# Search among films that contain tellurium by ionisation energy

Sought is the one among 13 films that contain tellurium whose ionisation energy equals 5.1 eV within 0.1 eV. Each candidate is calculated in turn with PBEsol using VASP. Earlier calculations give the following values of mean nearest-neighbour distance for the candidates.

| candidate | crystal structure | film | mean nearest-neighbour distance (Å) |
|---|---|---|---|
| GaTlTe2(101) | I4/mcm | 5.3 Å | 2.79 |
| MgTe(11-20) | wurtzite | 4.6 Å | 2.73 |
| Sn4PbTe4Se(100) | I4/mmm | 4.4 Å | 2.91 |
| AgAuTe(100) | Cmcm | 6.6 Å | 2.67 |
| Mg3TeSeS(11-20) | P3m1 | 10.6 Å | 2.51 |
| ZnCd4Te4Se(11-20) | R3m | 4.5 Å | 2.64 |
| Sn5Te4Se(11-20) | R-3m | 4.4 Å | 2.87 |
| Zn3Cd2Te2S3(11-20) | R3m | 8.2 Å | 2.39 |
| Cd4TeSeS2(010) | Cm | 4.3 Å | 2.50 |
| Hg2TeSe(11-20) | R3m | 6.7 Å | 2.66 |
| BaTe(110) | rock salt | 19.7 Å | 3.42 |
| Te8Se(100) | C2 | 3.7 Å | 2.73 |
| HgCdTe2(11-20) | P3m1 | 4.6 Å | 2.73 |

Among films that contain tellurium, a larger mean nearest-neighbour distance has mostly gone with a lower ionisation energy in earlier results, and the search uses this as a guide.

The search begins with Sn5Te4Se(11-20), which gives 4.6 eV. Too low. Moving to a smaller mean nearest-neighbour distance, the next choice is Hg2TeSe(11-20) (2.66 Å), which yields 5.1 eV. Since the result falls within the tolerance of the target, this crystal is the answer and the search ends.